Which of 12 crystals that contain gallium has a formation energy of −0.388 eV/atom, within 0.080 eV/atom? We answer this by calculating candidates one by one with LDA in CP2K. Earlier calculations provide the volume per atom of each candidate, and we list these values here.

```
candidate       structure  volume per atom (Å³)
Sc2Al2GaN5            R3m                  11.8
Ga3B2P5               R3m                  16.3
Al2GaInN4           I-42m                  11.6
Sc2AlGaN4            C2/m                   9.8
Ga2In4Sb3As2P          C2                  28.0
Al2GaInO6           P-6m2                  10.7
Cr4AlGaC2           P-6m2                  10.5
Al2GaCd3Bi3Te3         Cm                  32.0
GaIn2As3             P3m1                  25.8
Ga3As2P             I-4m2                  21.3
GaSb11                 Cm                  28.5
Zn2Al2GaInO8         C2/m                  10.2
```

In earlier results for crystals that contain gallium, the volume per atom and the formation energy mostly rise together, those with a larger volume per atom having a higher formation energy. We follow this trend in choosing. We begin with GaIn2As3, which gives −0.225 eV/atom. This is too high, so we turn to a crystal with a smaller volume per atom: Ga3As2P, with 21.3 Å³. It gives −0.353 eV/atom. It matches the target of −0.388 eV/atom, and the search stops with this crystal.